## Effective electron mass of crystals that contain calcium: search for a target value

The aim is a crystal among 10 crystals that contain calcium whose effective electron mass is 0.321 mₑ, within 0.006 mₑ. The effective electron mass is obtained with LDA in PySCF 2.15.1 for one candidate after another. The crystal structures were relaxed beforehand with PBEsol. The table lists the band gap of each candidate from earlier calculations.

| candidate | band gap (eV) |
|---|---|
| CaSe (rock salt) | 1.90 |
| CaHfO3 (cubic perovskite) | 3.47 |
| Ca4SO3 (Pm-3m) | 2.68 |
| Ca4S3O (Pm-3m) | 2.13 |
| CaTe (rock salt) | 1.37 |
| CaF2 (fluorite) | 7.04 |
| Ca2AlSbO6 (Fm-3m) | 2.39 |
| Sr3CaSe4 (Pm-3m) | 2.15 |
| Ca2TeS (P4/mmm) | 1.59 |
| CaS (rock salt) | 2.16 |

The choice among crystals that contain calcium is guided by earlier results. Within crystals that contain calcium, a larger band gap mostly comes with a larger effective electron mass.

The search starts with CaF2, which gives 0.540 mₑ.

Too high, so the search moves to a smaller band gap. Ca2AlSbO6, with 2.39 eV, gives 0.322 mₑ.

This crystal satisfies the target, and no further candidates are needed.